We seek the biaxial strain in the (110) plane at which Ba2RuO4 (I4/mmm) has a volume per atom of 15.6 Å³, to within 0.1 Å³. The answer comes from MACE-MPA-0 calculations run in MACE 0.3.16. The accessible settings are limited to -1.5, 0, +1.5 and +3 %.

The first setting tried is 0 %. It gives 15.9 Å³. Because stretching a crystal usually gives it more volume, the search can respond to a value that is too high in a definite way. It continues with −1.5 %. That run gives 15.6 Å³. This lies within the tolerance of the target, and the search ends.